Among 14 crystals that contain boron, we look for one with an effective hole mass of 0.358 mₑ, within 0.030 mₑ. We calculate candidates one by one with r2SCAN in the unnamed plane-wave code. The table lists the band gap of every candidate, taken from earlier calculations.

| candidate | band gap (eV) |
|---|---|
| Al5BP6 (Cm) | 1.58 |
| GaAg2BTeSe3 (P1) | 1.25 |
| Ga2BSbAs2 (P3m1) | 1.00 |
| Al2GaInBN5 (R3m) | 1.47 |
| AuBS2 (I-42d) | 1.78 |
| Sc3Al3GaB5N12 (P31m) | 2.56 |
| B2PN (P3m1) | 0.64 |
| AlGaInBP4 (Pm) | 0.91 |
| GaB2P3 (P3m1) | 0.32 |
| LiPbBO4 (I-4) | 1.83 |
| AlInBP3 (Cm) | 0.87 |
| ScAl2B2N5 (R3m) | 2.76 |
| InBN2 (R3m) | 1.17 |
| BN (wurtzite) | 5.75 |

The choice follows a trend seen in earlier results for crystals that contain boron. Those with a larger band gap mostly have a larger effective hole mass. The first candidate is Ga2BSbAs2. It gives 0.151 mₑ. Since the value lies below the target, we move to a larger band gap and take Al2GaInBN5, at 1.47 eV. It yields 0.696 mₑ. Linear estimate: a band gap of about 1.18 eV. Among the remaining crystals, InBN2 (1.17 eV) comes nearest, and its result is 0.359 mₑ. InBN2 gives 0.359 mₑ, which meets the target of 0.358 mₑ.